A hunt through crystals of space group I-42m for a given effective hole mass

Which of 14 crystals of space group I-42m has an effective hole mass of 0.81 mₑ, within 0.06 mₑ? We calculate the effective hole mass of one candidate at a time with r2SCAN in VASP. The table below shows the band gap of every candidate, taken from earlier calculations.

```
candidate	band gap (eV)
KLaHf2O6	4.58
Zr3TiO8	3.84
MgAl2Se4	2.69
Ga4SbAsP2	0.97
ZnCdHg2Te4	0.37
Ca2GaCuTe4	1.07
Al4As3P	1.70
Mg2AlCuTe4	1.95
ZnAg2GeS4	1.00
MgZn3O4	1.84
In2CdSiAs4	0.59
ZrAl2PbO6	2.24
GaCd2CuS4	0.98
Be3CoO4	1.72
```

For crystals of space group I-42m, earlier results link the two properties: where the band gap is larger, the effective hole mass is mostly larger too. That pattern steers the search.

For MgAl2Se4, the first candidate, the calculation returns 1.05 mₑ.

Too high. We turn to ZrAl2PbO6, whose band gap is smaller at 2.24 eV, and obtain 0.77 mₑ.

With that, the search finds its crystal and ends.